## Formation energy among crystals of space group P-3m1 that contain palladium

Among 13 crystals of space group P-3m1 that contain palladium, one is sought whose formation energy equals -0.26 eV/atom, to within 0.02 eV/atom. Candidates are calculated one after another with PBEsol, using VASP 6.6.1. Earlier calculations provide the volume per atom of each candidate, as listed in the following table.

| candidate | volume per atom (Å³) |
|---|---|
| AgPdSn2 | 20.994 |
| PdRh5 | 13.659 |
| FeCoPd | 12.333 |
| NiAg2PdSn4 | 20.143 |
| TiAl2Pd3 | 14.524 |
| Cs4PdPtC4 | 28.270 |
| Zn2Cu3Pd | 12.613 |
| La2Zn3Ni2Pd2Ge3 | 17.071 |
| MnPd9Pt2 | 14.538 |
| Co3Pd | 11.593 |
| CoNiPd | 11.996 |
| NiAu2PdSn4 | 20.047 |
| Na2PdC2 | 17.944 |

In crystals of space group P-3m1 that contain palladium, a larger volume per atom has usually been associated with a lower formation energy. This observation, limited to crystals of space group P-3m1 that contain palladium, guides the order in which candidates are examined.

1. The first candidate is FeCoPd, and its formation energy comes out at 0.08 eV/atom.
2. The value lies above the target. The next candidate is therefore Na2PdC2, with a larger volume per atom of 17.944 Å³, and its calculation yields 0.08 eV/atom.
3. Since the value exceeds the target, the search turns to a crystal with a larger volume per atom, namely AgPdSn2 (20.994 Å³). The result is -0.29 eV/atom.
4. Joining the last two results by a straight line indicates a volume per atom of roughly 20.747 Å³ for the target. The nearest remaining candidate is NiAg2PdSn4 (20.143 Å³), which gives -0.22 eV/atom.

Taken together with the guiding rule, the results place the volume per atom of the desired crystal between 20.143 Å³ and 20.994 Å³, in keeping with the target of -0.26 eV/atom. No candidate yet to be examined has a volume per atom in this range, and the search therefore concluded without a result. Of the crystals computed, AgPdSn2 came closest, with -0.29 eV/atom.